The task was to find the thickness of a film with (11-20) faces that brought the ionisation energy of Ga3AlAs4 (R3m) to 5.33 eV, within 0.01 eV. Calculations were done with PBEsol in the unnamed plane-wave code. Only the settings 4, 6, 8 and 10 Å were accessible to the calculations.

At 10 Å, the first result was 5.03 eV. With the first run at one end of the range and its value too low, the remaining settings all lay on one side. We ran 8 Å next and obtained 5.08 eV. The direction was right but the step too small, so we tried 4 Å. This gave 5.33 eV. This met the target of 5.33 eV within the tolerance after three runs in total.